In this exercise, the effective hole mass of 12 crystals of space group Cc is calculated one at a time with PBEsol in VASP 6.6.1 until one comes within 0.04 mₑ of 0.40 mₑ.

Earlier calculations give the minimum direct gap of each candidate, listed in the table below.

| candidate | minimum direct gap (eV) |
|---|---|
| AlGa2N3 | 2.470 |
| MgZn3O4 | 1.258 |
| GaB2Sb3 | 0.787 |
| NbVO5 | 2.131 |
| RbCdH2I3O | 2.595 |
| ScSbSe3 | 0.912 |
| Ga2CdO4 | 0.989 |
| Sr2SeSO2 | 1.117 |
| BiSbS3 | 0.941 |
| Al2InN3 | 2.029 |
| Al2S3 | 2.873 |
| Zn4SnS6 | 1.180 |

For crystals of space group Cc, the minimum direct gap and the effective hole mass mostly rise together in earlier results, with a larger minimum direct gap going with a larger effective hole mass. The choice below follows this.

First, Ga2CdO4 is calculated, giving 0.85 mₑ. With the value above the target, GaB2Sb3 is chosen for its smaller minimum direct gap of 0.787 eV. It yields 0.17 mₑ. The last two results, joined by a straight line, point to a minimum direct gap of about 0.855 eV. Of those left, ScSbSe3 with 0.912 eV is nearest. It yields 0.41 mₑ. Here the search ends, since this is the crystal we wanted.